We have 8 films that contain oxygen. We want one whose electron affinity is 3.580 eV, give or take 0.090 eV. The electron affinity comes from HSE06@PBE calculations in GPAW, one crystal after another. These calculations start from structures relaxed with PBEsol.

Each candidate's band gap has been calculated before. The values are listed below.

```
candidate,crystal structure,film,band gap (eV)
SnO2(0001),P3_121,12.5 Å,3.13
Cd2As2O7(110),C2/m,16.4 Å,3.52
TaNbO5(010),P2_1/m,3.8 Å,4.67
SiGeN2O(010),Cc,5.6 Å,3.42
TaInO4(001),–,"8 Å, O at the surface",4.31
GeSnO4(110),I4_1md,4.6 Å,3.67
Al2O3(0001),P3_121,11.0 Å,5.30
GaHO2(010),Pnma,6.0 Å,4.73
```

In films that contain oxygen, band gap and electron affinity mostly move in opposite directions: a larger band gap goes with a smaller electron affinity. Earlier results show this, and we use it here.

We start with SiGeN2O(010). The result is 3.822 eV.

Above the target. Next candidate: Cd2As2O7(110), with a larger band gap of 3.52 eV. Result: 4.988 eV.

Cd2As2O7(110) breaks the rule of thumb. Its result moved away from the target. Clearly band gap is not the only factor. We go on. Since the result is too high, we choose a crystal with a larger band gap. This is TaNbO5(010), at 4.67 eV. Its result is 3.257 eV.

A straight line through the last two results reaches the target at a band gap near 4.46 eV. The closest candidate still left is TaInO4(001) (4.31 eV), which gives 3.528 eV.

This crystal meets the target of 3.580 eV. The search ends after four runs.